Target: a minimum direct gap of 5.410 eV for KNbO3 (R3m), within 0.060 eV, set by biaxial strain in the (11-20) plane. Runs use QSGW in VASP 6.6.1. Geometries come from a prior relaxation with r2SCAN. Settings other than -2, -1, 0 and +2 % are not available.

The first run, at 0 %, gives 5.758 eV. The result exceeds the target, and one run cannot show the way, so a run at -1 % follows. It yields 5.567 eV. A linear estimate from the last two runs puts the target near -1.8 %. The closest setting available is -2 %, which gives 5.270 eV. No setting meets the tolerance. The target 5.410 eV lies between the results for -2 % and -1 %, but neither is close enough. The nearest is -2 %, with 5.270 eV. Linear interpolation reaches the target at about -1.5 %.